We determine the strain along [0001] under uniaxial stress for which the bulk modulus of BeO (wurtzite) equals 225.8 GPa within 0.9 GPa, and we do so by running PBEsol calculations in Quantum ESPRESSO. Only the settings -3.6, -2.4, -1.2 and 0 % are open to us for calculations.

We start at 0 % and obtain 219.1 GPa. I start at one end of the range, and the result falls short. This leaves settings on one side only. With -1.2 %, the value becomes 225.6 GPa. The result falls within the tolerance, so no further run is needed.